## Target maximum zone-centre phonon frequency without LO shift of CsCl (CsCl type): search over pressure

At which pressure does the maximum zone-centre phonon frequency without LO shift of CsCl (CsCl type) reach 153 cm⁻¹, within 3 cm⁻¹? This is determined by calculations with PBEsol in VASP 6.6.1. No settings other than 0, 1.5, 3, 4.5 and 6 GPa were considered in the calculations.

The first run, at 0 GPa, gives 94 cm⁻¹. A value that was too low was obtained in the first run, which used one of the two extreme settings. The remaining candidates all lay on one side, and 1.5 GPa was taken next. The result was 114 cm⁻¹.

A linear estimate through the last two results gives about 4.4 GPa. The closest available setting, 4.5 GPa, is used next and yields 144 cm⁻¹. The target is estimated at about 5.4 GPa by a straight line through the two latest runs. The nearest setting that can be used is 6 GPa, and it gives 155 cm⁻¹. The target 153 cm⁻¹ is thereby reached within the tolerance, and no further runs were made.